Which of 8 crystals of the CdI2 type has a Fermi velocity of 2.51 ×10⁵ m/s, within 0.07 ×10⁵ m/s? The Fermi velocity is calculated for one candidate at a time, with LDA in GPAW. Geometry relaxation was done separately, using PBEsol. Known mean atomic mass of each candidate:

| candidate | mean atomic mass (u) |
|---|---|
| V2C | 37.96 |
| Fe2Ni | 56.79 |
| Ni2Pd | 74.60 |
| Co2Ni | 58.85 |
| MnCo2 | 57.60 |
| Co2Ru | 72.98 |
| Ta2C | 124.64 |
| NiTe2 | 104.63 |

Known trend for crystals of the CdI2 type: mean atomic mass and Fermi velocity mostly rise together. The choice of candidates follows this.

1. The search starts with Ta2C, which gives 4.30 ×10⁵ m/s.
2. The value is too high, so the search moves to a lower mean atomic mass. Ni2Pd has 74.60 u, and its result is 2.50 ×10⁵ m/s.

This crystal fits. The search is complete after two runs.